Which of the crystals of space group R3m has the wanted effective electron mass

The task is to find a crystal with an effective electron mass of 0.44 mₑ, within 0.01 mₑ, among 13 crystals of space group R3m. Calculations run one by one with AM05 in SIESTA 5.4.2.

Table of minimum direct gaps, one per candidate, from earlier calculations:

| candidate | minimum direct gap (eV) |
|---|---|
| Al2GaInP4 | 1.3 |
| ZnBeS2 | 3.5 |
| KLaBrN | 2.7 |
| InGaZnO4 | 1.2 |
| Ga5AsP4 | 1.3 |
| AlGa4As2P3 | 1.2 |
| ZnPbTe2 | 1.5 |
| MgHgS2 | 0.9 |
| Al5AsP4 | 2.3 |
| NaBiSeS | 1.5 |
| NaHO | 3.4 |
| CdPbSeS | 0.9 |
| ZnCdSe2 | 0.8 |

Among crystals of space group R3m, a larger minimum direct gap mostly goes with a larger effective electron mass. This is known from earlier results. The search uses it to pick candidates.

The first candidate is ZnPbTe2. Its effective electron mass comes out as 0.41 mₑ.

The value is too low, so the search moves to a larger minimum direct gap. Al5AsP4 has 2.3 eV, and its result is 0.33 mₑ.

The result for Al5AsP4 moved away from the target, against the rule of thumb. The minimum direct gap is not all that counts. The search goes on. To raise the result, a crystal with a larger minimum direct gap is required, and NaHO, with 3.4 eV, is selected. It gives 0.44 mₑ.

The target was 0.44 mₑ. This crystal meets it. No further candidates are needed.